Using WC in SIESTA, I searched for the pressure at which Al2NiCuRu2 (P4mm) has a lattice parameter c of 17.13 Å, to within 0.02 Å. The available runs cover 0, 5, 10 and 20 GPa and nothing in between.

The run at 0 GPa comes out at 17.26 Å. At this point the value was too high, and it is known that pressure usually shortens the lattice parameters. Following that, I tried 10 GPa, which gave 17.03 Å. By a linear estimate from the last two runs, the target lies near 5.7 GPa. I run the closest available setting, 5 GPa, and get 17.13 Å. This result meets the target within the tolerance, and three runs were enough.